The question considered here is which of 9 crystals of space group F-43m that contain oxygen has a lattice parameter a of 7.796 Å, within 0.030 Å. The lattice parameter a is calculated for one candidate at a time with PET-OMAD-S in UPET 0.3.1. The candidates, together with their known mean atomic mass, are as follows:

| candidate | mean atomic mass (u) |
|---|---|
| KLaZrNbO6 | 45.8 |
| BaCaZrSnO6 | 48.3 |
| ZnTeO4 | 42.8 |
| KLaTiNbO6 | 41.5 |
| ZnSO4 | 26.9 |
| RbSrLaTeO6 | 53.6 |
| SrTiNbSnO6 | 44.3 |
| KLaZrTiO6 | 41.3 |
| BaTiSnPbO6 | 60.7 |

The choice follows a trend seen in earlier results for crystals of space group F-43m that contain oxygen, in which a higher mean atomic mass mostly goes with a larger lattice parameter a.

For RbSrLaTeO6, the first candidate, the calculation yields 8.638 Å. Since the value is too high, ZnSO4 is calculated next, its mean atomic mass (26.9 u) being lower. The result is 7.797 Å. This crystal therefore meets the requirement, and the search ends.